At which biaxial strain in the (0001) plane does the minimum direct gap of CaZn2Sb2 (P-3m1) come to 0.312 eV, within 0.010 eV? I answered this with calculations using r2SCAN+D4 in the unnamed plane-wave code. Only -1.5, -1, -0.5 and 0 % can be used as settings.

A first run at 0 % results in 0.167 eV. The value from the first run, taken at an end of the range, was too low. The settings left to try all lie on the same side of it. Of these, -1 % is next, with a result of 0.309 eV. This is within the tolerance of the target, so I stopped the search here.